Which of 12 crystals of four elements has a Young's modulus of 146.48 GPa, within 4.00 GPa, is determined by calculating the Young's modulus of one candidate at a time with MACE-MPA-0+D3(BJ) in MACE. Earlier calculations give the following values of formation energy for the candidates.

```json
[
  {"candidate": "GeSnSb4Te8", "structure": "Cm", "formation energy (eV/atom)": -0.1553},
  {"candidate": "Pt2SnSe3S3", "structure": "Cm", "formation energy (eV/atom)": -0.4293},
  {"candidate": "Zn3Be2HgS6", "structure": "P3m1", "formation energy (eV/atom)": -0.7682},
  {"candidate": "BaHfSb2O8", "structure": "P-3m1", "formation energy (eV/atom)": -2.2350},
  {"candidate": "Zr2HfSnO8", "structure": "C222", "formation energy (eV/atom)": -3.1374},
  {"candidate": "Mg3Zn4CdO8", "structure": "P3m1", "formation energy (eV/atom)": -1.9883},
  {"candidate": "KNaLi2Te2", "structure": "Pccm", "formation energy (eV/atom)": -1.0658},
  {"candidate": "BaSrSeO", "structure": "P4/mmm", "formation energy (eV/atom)": -2.2071},
  {"candidate": "Si4GeSnO12", "structure": "C2", "formation energy (eV/atom)": -2.5541},
  {"candidate": "In3AsPN", "structure": "Cm", "formation energy (eV/atom)": -0.0739},
  {"candidate": "LaYNb2O8", "structure": "C2", "formation energy (eV/atom)": -3.3062},
  {"candidate": "Sr2ZrPbO6", "structure": "P4/mmm", "formation energy (eV/atom)": -2.6465}
]
```

Among crystals of four elements, a higher formation energy has in earlier results mostly gone with a lower Young's modulus, and the choice is made accordingly.

The first candidate is Zn3Be2HgS6, with a calculated Young's modulus of 78.50 GPa. This is below the target, so a crystal with a lower formation energy is taken next: Si4GeSnO12, with a formation energy of -2.5541 eV/atom. It gives 78.30 GPa. The result for Si4GeSnO12 moved away from the target, contrary to the rule of thumb, so the formation energy alone does not determine the outcome. The search continues. As the result lies below the target, LaYNb2O8 is chosen next for its lower formation energy of -3.3062 eV/atom. It yields 144.09 GPa. This lies within the tolerance, which identifies this crystal as the one sought.